Searching crystals that contain aluminium for a target longitudinal speed of sound

Using PBEsol in VASP 6.6.1, the longitudinal speed of sound is calculated candidate by candidate until one of the 11 crystals that contain aluminium comes within 0.200 km/s of 4.456 km/s. For each candidate, the mean nearest-neighbour distance is already known from earlier calculations:

```
candidate	structure	mean nearest-neighbour distance (Å)
Al2AsP	P2_1/m	2.3685
GaAlSb2	Pmc2_1	2.6505
Al3CoNiRh	P4mm	2.4860
AlCuAgIr	P3m1	2.5646
Al2TeC	I-42d	2.1692
Al4Ni3Os	Im-3m	2.5159
TiAl	P2/m	2.7113
AlGaO3	cubic perovskite	1.9683
SrTiAl2O6	P4/mmm	1.9604
Sc4AlGaN6	C2/m	2.1361
AlNiPt	I4mm	2.4753
```

The choice of candidates follows a pattern seen in earlier results for crystals that contain aluminium: a larger mean nearest-neighbour distance mostly comes with a lower longitudinal speed of sound. First in line is SrTiAl2O6, with a longitudinal speed of sound of 8.741 km/s. Too high. The search turns to GaAlSb2, whose mean nearest-neighbour distance of 2.6505 Å is larger, and finds 4.350 km/s. Here the search is complete. This is the crystal that matches 4.456 km/s.